Exercise: search 15 crystals of space group R3m for a band gap of 2.25 eV. The tolerance is 0.09 eV. We calculate one candidate at a time with PBEsol in FLEUR. All crystal structures had been optimized with PBE before the calculations. We already have the mean atomic mass for each crystal. It is shown in the table.

```
candidate,mean atomic mass (u)
Si4SnC5,29.1
ScGa2InN4,44.4
SiPbC2,64.8
TaNbCN,75.0
MgGa2O4,32.5
LiFe3Co3Ge4,58.3
HfSiC2,57.6
TiTaSiC,67.2
ZnCdSe2,83.9
Hg2BiCl,161.4
ScInO3,41.6
Si3Ge,39.2
AlBN2,16.5
ZnCdSeS,72.2
Ga2SbP,73.0
```

Earlier results give us a guide for crystals of space group R3m. In them, the mean atomic mass and the band gap mostly move in opposite directions. So a higher mean atomic mass points to a smaller band gap. The search begins with HfSiC2, which gives 1.19 eV. This is too low. So we choose a crystal with a lower mean atomic mass: AlBN2, with 16.5 u. It gives 3.04 eV. From the last two points, a straight line predicts a mean atomic mass of roughly 34.1 u. The nearest remaining crystal is MgGa2O4, with 32.5 u. It yields 2.29 eV. The value matches the target within the tolerance. This crystal is the one sought, found after three runs.